A search was made for the thickness of a film with (110) faces at which the minimum direct gap of Zn2SiO4 (I-42d) equals 2.27 eV to within 0.01 eV, using PBEsol as implemented in GPAW 26.7.0. Calculations are available only at 5, 7.5, 9.9 and 12.4 Å, so the search is confined to these settings.

At 5 Å, the initial run yields 2.80 eV.

With the first run placed at one end of the range of settings and its result too high, the remaining candidates all lay on one side, and the following run, at 7.5 Å, gave 2.39 eV.

A further step in the same direction, to 9.9 Å, yields 2.29 eV.

Since the change was in the right direction but too small, a run at 12.4 Å follows, which gives 2.27 eV.

This is close enough to the target of 2.27 eV, and the search ended after four runs.